Which strain along [11-20] under uniaxial stress gives AlGa5N6 (P3m1) a uniaxial stress of -1.19 GPa, within 0.30 GPa? Runs with MACE-MPA-0 in MACE 0.3.16 settle it. The available settings are -1, -0.5, +0.5 and +1 %, and no others can be run.

A run at +0.5 % yields 1.35 GPa. -1 % comes next, because more stretching needs more tensile stress and the value so far is too high. It gives -2.73 GPa. By a straight line through the last two points, the target lies at about -0.43 %. -0.5 % is the nearest setting and gives -1.36 GPa. This is within the tolerance of the target, so the search ends.